Selection by band gap within a set of crystals that contain fluorine

The goal is to find, among 13 crystals that contain fluorine, a crystal with a band gap of 8.809 eV. A deviation of 0.300 eV is accepted. The band gap of each candidate is computed separately with GLLB-SC in GPAW. The crystal structures were relaxed beforehand with PBE.

The following table gives the mean atomic mass of all candidates. These values were available before the search.

| candidate | structure | mean atomic mass (u) |
|---|---|---|
| SnF2 | fluorite | 52.24 |
| Y4N3F3 | P2/m | 45.46 |
| RbNaF2 | R-3m | 36.61 |
| KNaF2 | R-3m | 25.02 |
| Ba2NF | P-3m1 | 76.92 |
| BaCaCl2F2 | R-3m | 47.72 |
| CdF2 | fluorite | 50.14 |
| KSrCO3F | P-6m2 | 29.39 |
| MgHgF4 | Cmmm | 50.15 |
| LiAsF6 | R-3 | 24.48 |
| KBe2BO3F2 | R32 | 17.10 |
| MgZrF6 | Fm-3m | 28.69 |
| CaClF | P6_3/mmc | 31.51 |

Earlier results indicate a rule for crystals that contain fluorine. Those with a higher mean atomic mass mostly show a smaller band gap. The search relies on this rule. Candidate one is Y4N3F3. Its calculated band gap is 2.732 eV. The target is higher than this result. A candidate with a lower mean atomic mass is therefore chosen. KBe2BO3F2, at 17.10 u, gives 10.930 eV. A straight line through the last two results puts the target at a mean atomic mass of about 24.44 u. Of the crystals left, LiAsF6 comes nearest with 24.48 u, and it gives 8.645 eV. This crystal meets the requirement. The search ends after three runs.